# Selecting from crystals of four elements by band gap

Among 10 crystals of four elements, which one has a band gap of 1.68 eV (within 0.30 eV)? We compute candidates singly with GLLB-SC in GPAW 26.7.0. Before these calculations, PBEsol relaxes the crystal structures. The candidates and their known mean atomic masses:

| candidate | structure | mean atomic mass (u) |
|---|---|---|
| Zn3CdTeS3 | R3m | 67 |
| YScAl4N6 | Pm | 27 |
| YScSi2O7 | C2 | 27 |
| Cs2AgSbBr6 | Fm-3m | 97 |
| AlCd2AgS4 | Pmn2_1 | 61 |
| BaTi2PbO6 | Pm | 54 |
| LiCNO | R3m | 12 |
| GeSnSe2S2 | C2 | 69 |
| ZrSnSe2S2 | C2 | 72 |
| InBAsP | Pmn2_1 | 58 |

Earlier results on crystals of four elements guide the search. In that group, crystals whose mean atomic mass is higher mostly have a smaller band gap.

We start with LiCNO, which gives 8.03 eV. Since the value is too high, we choose ZrSnSe2S2, with a higher mean atomic mass of 72 u, and obtain 2.04 eV. The result exceeds the target. Next comes Cs2AgSbBr6, whose mean atomic mass is higher at 97 u, and it yields 1.50 eV. The result satisfies the target 1.68 eV, so the search ends here. It takes three runs.